### Which strain along [11-20] under uniaxial stress gives Ti4AlN3 (P6_3/mmc) the transverse strain we want?

At which strain along [11-20] under uniaxial stress does the transverse strain of Ti4AlN3 (P6_3/mmc) reach -0.527 %, within 0.050 %? I answer this with PBE calculations in VASP. Keep in mind that the calculations cover just -2.4, -1.2, +1.2 and +2.4 %. Values in between were not computed.

The first calculation is at -2.4 %. It gives 0.562 %.

With the value too high, I look at what we know: a crystal that is stretched in one direction usually shrinks across it. This points me to +1.2 %, and that run gives -0.256 %.

By a straight line through the two most recent points, the target lies at about +2.4 %. At +2.4 %, the closest setting I can use, I get -0.497 %.

This is within the tolerance of the target, so I stop here after three runs.